Calculations with r2SCAN in the unnamed code are used to locate the biaxial strain in the (001) plane at which the band gap of Cu2ZnSnS4 (I-4) equals 0.36 eV to within 0.01 eV. Runs are available only at 0, +1.2, +2.4 and +3.6 %.

We begin at 0 % and obtain 0.47 eV. A run at one limit of the range gave a value that is too high. The search can only move inward from there. Next comes +1.2 %, with a result of 0.42 eV. The last two results, joined by a straight line, point to about +2.6 %. We run the nearest available setting, +2.4 %, and obtain 0.37 eV. The search is complete after three runs, since this value is within the tolerance.